You wanted to know what share of In replaced by Ga brings the volume per atom of InP (rock salt) to 20.66 Å³, give or take 0.20 Å³. I ran BEEF-vdW calculations in VASP 6.6.1 to find out. The set-up only allows runs at 0, 25, 50, 75 and 100 %, so I can't check any intermediate values.

I started at 0 %, which gave 21.56 Å³.
The first run used a setting at one end of the range, and its result was too high. That leaves only the settings on one side, so I tried 25 % next, which gave 20.63 Å³.
That falls within the tolerance, so no further runs were needed.
Interpolating between the runs, exactly 20.66 Å³ would be reached at about 24.2 %.